We search for the share of As replaced by Sb that brings the shear modulus of AlAs (zinc blende) to 36.2 GPa within 0.5 GPa, using PBEsol in VASP. Runs are available at 0, 25, 50, 75 and 100 % and at no other setting.

The search begins at 100 %, which gives 28.8 GPa.

The opening run at the edge of the range returns a value below the target. That leaves settings on one side only, and 75 % comes next, with a result of 30.8 GPa.

Drawing a straight line through the last two results places the target near 7 %. We take 0 %, the nearest setting we can use, and obtain 39.4 GPa.

A straight line through the two latest points meets the target near 28 %. At 25 %, the closest available setting, we obtain 35.9 GPa.

The value is close enough to the target, so the search concludes after four runs.